This search looks among 10 crystals that contain titanium for one whose Young's modulus equals 467.60 GPa, within 6.00 GPa. Candidates are calculated one after the other with MACE-MPA-0 in MACE. The table below lists the volume per atom of each candidate, taken from earlier calculations.

```
candidate	structure	volume per atom (Å³)
Ti2CoCuSb2	R3m	17.537
Ti2MnAl2FePd2	P-4m2	13.838
Ca2TiSnO6	P4/mmm	12.608
ZrHfTi2S8	Pm	19.285
Ti6GaPb	Pm-3	17.369
HfTiNb2C4	C2/m	11.404
HfTi2WO8	P2	12.893
TiCo4W	P-6m2	12.272
TiV2WGe8	C222	15.160
BaTiAl2O6	R-3	13.965
```

Earlier results for crystals that contain titanium show that those with a larger volume per atom mostly have a lower Young's modulus. The next candidate is chosen with this in mind. The first calculation is for Ti6GaPb. Its Young's modulus comes out as 107.59 GPa. Because the value is too low, the search turns to TiCo4W, which has a smaller volume per atom (12.272 Å³). The calculation gives 196.81 GPa. The last result falls short of the target, so HfTiNb2C4 is calculated next, with a smaller volume per atom of 11.404 Å³. It gives 467.94 GPa. That meets the target of 467.60 GPa within the tolerance, and the search stops after three runs.